## A target band gap among crystals that contain indium

Here the task is to find, among 9 crystals that contain indium, a crystal whose band gap is 1.02 eV, with a tolerance of 0.07 eV. Each candidate is calculated separately with PBEsol, running GPAW 26.7.0. For the structures I relied on a prior relaxation with LDA, a separate method from the one behind these numbers. Each candidate comes with a known mean atomic mass, given in this table.

| candidate | structure | mean atomic mass (u) |
|---|---|---|
| AlInS3 | P6_3/mmc | 47.60 |
| In2Si2O7 | C2/m | 36.16 |
| YSc3InN5 | Cm | 40.86 |
| Al2GaInSe6 | R3 | 71.23 |
| Al2GaInN4 | P-42m | 36.82 |
| GaInS3 | Cm | 56.14 |
| InIrBi | half-Heusler | 172.01 |
| In2TeS | P2_1/m | 97.32 |
| Ga3InAs4 | P-4m2 | 77.96 |

Among crystals that contain indium, a higher mean atomic mass has mostly gone with a smaller band gap in earlier results, so I let that steer the search. For InIrBi, the first candidate, I find 0.00 eV. Since the value lies below the target, I choose a crystal with a lower mean atomic mass. This is In2TeS (97.32 u), which gives 0.23 eV. The value falls short, so I look for a lower mean atomic mass and pick GaInS3, at 56.14 u. Its result is 1.00 eV. The result lies within the tolerance of the target, which makes this the crystal I wanted.